## Ga3In2As5 (C2): the share of Ga replaced by Al at which a target formation energy is reached

It is to be determined at which share of Ga replaced by Al a formation energy of −0.2597 eV/atom ± 0.0040 eV/atom is obtained for Ga3In2As5 (C2). PBEsol calculations are run in VASP for this. Runs can be performed at the following settings only: 0, 33.3, 66.7 and 100 %.

First, 66.7 % is tried. This gives −0.3101 eV/atom. The result is too low, and the direction cannot be told from a single run. At 33.3 %, −0.2839 eV/atom is then found.

From a straight line through the last two results, the target is expected near 2 %. The run is made at 0 % and gives −0.2590 eV/atom. This result is accepted, as it falls within the tolerance of the target. The search required three runs.

The runs described in this section are listed below in chronological order.

| share replaced (%) | formation energy (eV/atom) |
|---|---|
| 66.7 | −0.3101 |
| 33.3 | −0.2839 |
| 0 | −0.2590 |